At which biaxial strain in the (001) plane does the volume per atom of K2NaMnF6 (I4/mmm) reach 15.706 Å³, within 0.050 Å³? We answer this with PBE calculations in GPAW. Only the settings -2.4, -1.2, 0, +1.2 and +2.4 % can be used.

We start at 0 %. The result is 15.201 Å³. So far the value is too low. We know that stretching a crystal usually gives it more volume. The search therefore moves to +2.4 % and obtains 15.739 Å³.

That is close enough to 15.706 Å³. No further runs are needed. An interpolation between runs puts the exact value of 15.706 Å³ at about +2.25 %.